We look among 12 crystals that contain nickel for one whose longitudinal speed of sound equals 6.17 km/s to within 0.08 km/s. Each candidate in turn receives a MACE-MPA-0 calculation in MACE 0.3.16.

The table below gives the known mean atomic mass of each candidate.

| candidate | structure | mean atomic mass (u) |
|---|---|---|
| Nb7NiSi8 | Pm | 58.4 |
| FeNi3Pt4 | P-4m2 | 126.5 |
| Y3Al3Ni2Pd | P-6 | 63.5 |
| TiNi2PdGe4 | Pm | 70.3 |
| Ni3IrSi8 | Cmmm | 49.4 |
| Al2NiCuRu2 | P4mm | 63.1 |
| Al4CoNi3Si4 | P2_1/m | 37.9 |
| CoNiB2 | P4/mmm | 34.8 |
| NiAgPt2Si4 | Pm | 83.6 |
| Zr7NiSi8 | Pm | 57.6 |
| Al3NiCu2 | P-3m1 | 44.5 |
| TaNbV2Ni12 | Fmm2 | 67.5 |

The choice of the next candidate follows a trend seen in earlier results for crystals that contain nickel: a higher mean atomic mass mostly comes with a lower longitudinal speed of sound.

A first calculation, for TaNbV2Ni12, returns 5.84 km/s.

This result is too low, so we turn to a crystal with a lower mean atomic mass: Nb7NiSi8, whose mean atomic mass is 58.4 u. It gives 6.28 km/s.

From a linear estimate through the last two points, the target requires a mean atomic mass near 60.7 u. The nearest remaining candidate is Al2NiCuRu2, at 63.1 u, which gives 6.12 km/s.

With this crystal the search reaches its goal. It takes three runs in all.